For SiGeO4 (C222_1), the share of Ge replaced by C is sought at which its lattice parameter a comes to 7.1279 Å, within 0.0500 Å, by means of MACE-MPA-0 calculations performed with MACE. Calculations are available only at 0, 25, 50, 75 and 100 %, so the answer can be given only in terms of these settings.

Starting at 25 %, the first run returns 6.9854 Å.

Since the result is too low and the direction of change is not yet known, a second run is carried out at 0 %, which yields 7.2121 Å.

The search ends without a setting that meets the tolerance. The target of 7.1279 Å lies between the results at the neighbouring settings 0 % and 25 %, yet neither comes close enough, the nearer being 0 % with 7.2121 Å. A straight line between the two results would reach the target at about 9 %.